**The minimum direct gap of Mg2PbI6 (R3m) as a function of strain along [0001] under uniaxial stress**

The question considered here is the strain along [0001] under uniaxial stress at which Mg2PbI6 (R3m) attains a minimum direct gap of 2.732 eV, with a tolerance of 0.006 eV. Calculations with PBE+D3(BJ), carried out in VASP, are used to answer it. Calculations are available only at -2.4, -1.6, -0.8 and 0 %.

The first run, at 0 %, gives 2.816 eV.

A value that is too high at the very edge of the range leaves only one direction open. Accordingly, -1.6 % is tried next, with a result of 2.731 eV. This lies within the tolerance, and no further runs are required.